**Search among films that contain indium for a specified surface energy**

Among 14 films that contain indium, the one with a surface energy of 0.342 J/m², within 0.050 J/m², was sought. The surface energy was calculated for one candidate at a time at the PET-OMat-S level with UPET. The following table lists the candidates together with their mean nearest-neighbour distance, taken from earlier calculations.

```
candidate           crystal structure    film  mean nearest-neighbour distance (Å)
Al2GaInP4(010)                     Cm   3.9 Å                               2.3376
Al2In2CoAu(11-20)                R-3m   6.3 Å                               2.5176
InPd3(100)                     I4/mmm   8.2 Å                               2.7713
InSe(110)                   rock salt   6.3 Å                               2.8843
GaIn2Sb3(100)                   I-4m2   9.2 Å                               2.7837
InN(001)                    rock salt  18.6 Å                               2.3372
In2TeC(11-20)                     R3m   7.9 Å                               2.3469
AlGaInN3(11-20)                  P3m1   6.6 Å                               1.9074
In2BAs3(11-20)                   P3m1   8.1 Å                               2.3586
YScInN3(100)                     Imm2   5.0 Å                               2.2181
Al2In3As2P3(11-20)                R3m   8.3 Å                               2.4766
AlIn4As2P3(11-20)                 R3m   4.2 Å                               2.4857
InSb(010)                        Pmmn   6.0 Å                               3.0469
Ca2InN(001)                      Cmcm  12.5 Å                               2.5299
```

For films that contain indium, earlier results indicate that the surface energy is mostly lower when the mean nearest-neighbour distance is larger. This relation was applied in selecting the candidates.

Initially, Al2GaInP4(010) was calculated, and its surface energy was found to be 0.599 J/m².

The result lay above the target. Accordingly, a candidate with a larger mean nearest-neighbour distance was selected, namely Al2In3As2P3(11-20) (2.4766 Å), which gave 0.559 J/m².

This result is too high, so a crystal with a larger mean nearest-neighbour distance was chosen next: Ca2InN(001), whose mean nearest-neighbour distance is 2.5299 Å. It gave 0.532 J/m².

As the value was too high, GaIn2Sb3(100) was taken next because of its larger mean nearest-neighbour distance of 2.7837 Å. A value of 0.368 J/m² was obtained.

Since this result lies within the tolerance, the search was concluded with this crystal.